The goal is the biaxial strain in the (001) plane at which AlCu3 (Fm-3m) has a mean nearest-neighbour distance of 2.530 Å, to within 0.001 Å. Each run uses PET-OMat-S in UPET 0.3.1. Runs are possible only at 0, +0.8, +1.6 and +2.4 %.

We start at +0.8 % and get 2.526 Å. Current value: too low. Because stretching a crystal usually moves its atoms apart, we move to +1.6 %. Result: 2.530 Å. The target is 2.530 Å, and this result lies within the tolerance. We stop here.